We search for the pressure that sets the minimum direct gap of GeO2 (rutile) to 4.60 eV within 0.04 eV. Each run uses HSE06@PBE in GPAW 26.7.0. Structural relaxation preceded these calculations and used LDA. Calculations are available only at 0, 4, 8, 12 and 16 GPa.

The initial setting is 0 GPa. It yields 3.76 eV. The first run used a setting at one end of the range and gave a value that is too low. Only settings on one side remain. The next run therefore uses 8 GPa, which gives 4.19 eV. A linear estimate places the target near 15.6 GPa. The closest available setting is 16 GPa. The run gives 4.59 eV. This is within the tolerance, so no further run is needed.